To find the biaxial strain in the (001) plane at which AlGa5As6 (Cm) has a minimum direct gap of 0.590 eV (within 0.010 eV), I did a series of PBE runs with GPAW with local orbitals. The structures had already been relaxed with r2SCAN before any of these calculations. I should mention that I'm limited to -1, -0.5, 0, +0.5 and +1 %, and runs at any other setting aren't possible.

To begin with I did a run at 0 % and got 0.657 eV. That is above the target. To see which way the value moves, a second run was needed, and at −0.5 % it gave 0.684 eV.

A straight line through the last two runs reaches the target at about +1.24 %. The nearest available setting is +1 %, which gave 0.512 eV. Going by a straight line through the two most recent runs, the target should lie near +0.32 %. I used the nearest available setting, +0.5 %, which gave 0.586 eV. So +0.5 % does the job, giving 0.586 eV against the target of 0.590 eV, and it took four runs.

In case it's useful, here is the full set of runs, in the order they were done.

\begin{tabular}{lr}
\hline
strain (\%) & minimum direct gap (eV) \\
\hline
0 & 0.657 \\
-0.5 & 0.684 \\
1 & 0.512 \\
0.5 & 0.586 \\
\hline
\end{tabular}